**Tuning the volume per atom of In2PN (Pmc2_1) by share of In replaced by Al**

At which share of In replaced by Al does In2PN (Pmc2_1) have a volume per atom of 15.383 Å³, within 0.100 Å³? To be answered by PBE calculations in VASP. Runs are available only at 0, 25, 62.5, 87.5 and 100 %.

At 62.5 %: 16.905 Å³. Above target, direction unknown from one point. Second run at 0 % gives 20.757 Å³. From a linear fit to the last two runs, target near 87 %. Closest setting 87.5 % gives 15.622 Å³. The last step helped but did not reach the target, so 100 % is next. It gives 14.997 Å³. Result: no setting qualifies. Closest is 87.5 % with 15.622 Å³. The target of 15.383 Å³ lies between the values for 87.5 % and 100 %, two neighbouring settings, and interpolating linearly between them places it at about 92 %.

All runs described above, in the order they were made:

```
share replaced (%)  volume per atom (Å³)
62.5                              16.905
0                                 20.757
87.5                              15.622
100                               14.997
```